Finding the biaxial strain in the (0001) plane that gives SiC (wurtzite) a chosen maximum zone-centre phonon frequency without LO shift

The question here is which biaxial strain in the (0001) plane gives SiC (wurtzite) a maximum zone-centre phonon frequency without LO shift of 834.21 cm⁻¹, to within 1.00 cm⁻¹. Calculations with r2SCAN, run in the unnamed code, are used to answer it. The possible settings for a run are limited to -1.5, -0.75, 0, +0.75 and +1.5 %, so the answer has to be found among these values.

The first run, at -0.75 %, gives 853.51 cm⁻¹. The result exceeds the target. With only one run the direction is unclear, so +0.75 % is tried as a second point and gives 840.04 cm⁻¹. A straight line through the last two runs reaches the target at about +1.40 %. The nearest available setting is +1.5 %, which gives 833.94 cm⁻¹. The deviation from the target is now within the tolerance. The search therefore ends after three runs.